**Finding the strain along [100] under uniaxial stress that gives GaCuSe2 (I-42d) a chosen transverse strain**

At what strain along [100] under uniaxial stress does the transverse strain of GaCuSe2 (I-42d) come to 0.8 %, within 0.1 %? To answer this, we carried out CHGNet 0.3.0+D3(BJ) calculations with the chgnet package. Only the settings -1.6, -0.8, +0.8 and +1.6 % are accessible in these calculations.

The search begins at -0.8 %, with a result of 0.4 %.

At this point the value is too low. It is known that a crystal that is stretched in one direction usually shrinks across it. Following this, we chose -1.6 %, which gives 0.8 %. With this, the target of 0.8 % is met within the tolerance, and the search is finished after two runs.